In this example, the question is which of 17 crystals of three elements has a formation energy of −0.960 eV/atom, within 0.100 eV/atom. We calculate the formation energy for one candidate at a time, using PBE in VASP 6.6.1. Since the mean nearest-neighbour distance of each candidate was calculated earlier, we can list it right away:

```
candidate,structure,mean nearest-neighbour distance (Å)
Al3CuAg,R3m,2.706
HfCdO3,R32,2.123
TaNbW,P3m1,2.753
CoCuRu,Imm2,2.539
PrTiO3,R-3c,2.090
Ca4ZnBi,P4mm,3.212
Ga3SbAs2,Imm2,2.520
Al2CdS4,I-4,2.316
LiNbO3,C2/m,1.973
Al2GaF9,P-3m1,1.829
SrMn2O3,Cmmm,2.068
Al4CoMo,R-3m,2.453
Mg3CdO4,Cm,2.016
CdPtAs2,R3m,2.466
Sc2PbTe4,Pnma,2.958
Al5As4P,Imm2,2.444
EuZnS2,R-3m,2.701
```

For crystals of three elements, earlier results show a common pattern: when the mean nearest-neighbour distance is larger, the formation energy is mostly higher as well. Let's use that to pick candidates.

First on the list is HfCdO3, which gives a formation energy of −2.502 eV/atom. Because the result is too low, we choose CoCuRu, whose mean nearest-neighbour distance of 2.539 Å is larger. Its result is 0.249 eV/atom. A straight line through the last two results puts the target at a mean nearest-neighbour distance of about 2.356 Å. Among the crystals left, Al2CdS4 comes nearest (2.316 Å), and it gives −0.974 eV/atom. This is the crystal we were looking for, so the search is finished.